The question addressed here is at which biaxial strain in the (0001) plane the in-plane stress of AlCo (R-3m) comes to -6.8 GPa, allowing a deviation of 0.6 GPa. Calculations with MACE-MPA-0, run in MACE 0.3.16, are used to answer it. Because runs are possible only at -2, -1, +1 and +2 %, any setting outside this list lies beyond what the data set can address.

At -1 %, the starting point, the calculation yields -3.2 GPa.

The result up to here was too high. Given that more stretching needs more tensile stress, the appropriate next setting was -2 %, and it gave -7.0 GPa.

That result lies close enough to the target of -6.8 GPa, and no further runs were needed.

An interpolation between the runs places the setting for exactly -6.8 GPa at about -1.95 %.